## Matching a wanted formation energy across crystals that contain niobium

Sought among 11 crystals that contain niobium: a formation energy of −0.7539 eV/atom, within 0.1000 eV/atom. Candidates are calculated one at a time with PBEsol in VASP 6.6.1.

Each candidate's volume per atom is already known from earlier calculations:

```
candidate,structure,volume per atom (Å³)
Nb2Mn2O7,C2/m,13.82
NbSi3C4,R3m,11.25
NbInS2,P-6m2,20.11
NbVO4,I-4m2,11.96
Nb2BP,P6_3/mmc,13.82
Ti2TaNbO8,C2/m,11.06
TaNb5As6,Amm2,17.13
Nb2B2SO7,Cm,10.00
TiNb2MoO8,Pmmm,11.19
Ca3NbVO8,Cm,13.74
NbAlW,P-6m2,16.43
```

Among crystals that contain niobium, those with a larger volume per atom have mostly had a higher formation energy in earlier results, which guides the search.

The first candidate, Nb2B2SO7, gives −2.2947 eV/atom.

Since the target is undershot, the next candidate is Nb2Mn2O7, whose volume per atom is larger at 13.82 Å³, and it returns −2.2409 eV/atom.

Since the result falls short, the next pick has a larger volume per atom: TaNb5As6 at 17.13 Å³, yielding −0.7209 eV/atom.

Match found after three runs: this crystal meets −0.7539 eV/atom within tolerance.